This study searches for the strain along [001] under uniaxial stress that brings the volume per atom of MgZnO2 (C2/m) to 9.336 Å³, to within 0.007 Å³, using rigid-ion Morse calculations in LAMMPS. Runs can be performed at -1, 0, +1 and +2 %, and at no settings in between.

The search begins at 0 %, with a result of 9.287 Å³.

At this point the result is too low. It is known that stretching a crystal usually gives it more volume. This points the search toward +1 %, where the value is 9.335 Å³. The value is close enough to the target, and the search ends after two runs.